Which of the 11 crystals of space group Cm has a band gap of 0.28 eV, to within 0.06 eV? Calculations with WC in PySCF 2.15.1 answer this, taking one candidate at a time. Crystal structures were relaxed beforehand with PBEsol. The following table gives the known mean atomic mass of all candidates.

| candidate | mean atomic mass (u) |
|---|---|
| Ge2Sb2Se5 | 87.1 |
| Ge2Bi2Se5 | 106.5 |
| Ge3TeSeS | 76.1 |
| B2AsN | 27.6 |
| Al5InAs6 | 58.3 |
| Al2In3As3P2 | 68.5 |
| Al2Ga3As3P2 | 55.0 |
| InB5As6 | 51.5 |
| GeSn3Te2Se2 | 105.2 |
| SnPbTeS | 121.4 |
| Ba4CdSnAs4 | 108.0 |

The choice is guided by earlier results for crystals of space group Cm, in which a higher mean atomic mass was mostly accompanied by a smaller band gap.

Calculation begins with GeSn3Te2Se2, which gives 0.00 eV.

The result falls short of the target. The next candidate has a lower mean atomic mass: Ge2Sb2Se5 (87.1 u), giving 0.00 eV.

Too low. Next: Ge3TeSeS, with a lower mean atomic mass (76.1 u). Result: 0.31 eV.

With this result the crystal matches the target of 0.28 eV within the tolerance, and the search stops.